This section searches 15 crystals that contain indium for a minimum direct gap of 0.40 eV, with a tolerance of 0.10 eV. We compute the minimum direct gap of one candidate after another with mBJ in VASP 6.6.1. A relaxation with PBE precedes these calculations and fixes the crystal structures.

Before any calculation, we have the mean atomic mass of every candidate, as follows.

| candidate | structure | mean atomic mass (u) |
|---|---|---|
| Na2In2SeO3 | Imm2 | 50.32 |
| AlGaIn2N4 | Pm | 47.80 |
| ScInO3 | Cm | 41.55 |
| Na2AlInSi4O12 | C2 | 24.61 |
| YAlIn2N4 | P3m1 | 50.19 |
| GaIn5N6 | P3m1 | 60.66 |
| Al2InBN4 | Pm | 29.45 |
| AlGaIn2O6 | R3 | 42.23 |
| AlGaInSb3 | Cm | 96.13 |
| InAlN2 | R-3m | 42.45 |
| GaInCu2Se4 | I-4 | 78.44 |
| CuInS2 | I-42d | 60.62 |
| YSc2InN4 | I4/mmm | 43.71 |
| Sc2AlInN4 | Pmmm | 35.97 |
| InCuTeS | I2_12_12_1 | 84.51 |

The choice of the next candidate follows a trend seen in earlier results for crystals that contain indium: a higher mean atomic mass mostly comes with a smaller minimum direct gap.

A first calculation, for InAlN2, returns 3.06 eV. This result is too high, so we turn to a crystal with a higher mean atomic mass: InCuTeS, whose mean atomic mass is 84.51 u. It gives 0.41 eV. With this crystal the search reaches its goal. It takes two runs in all.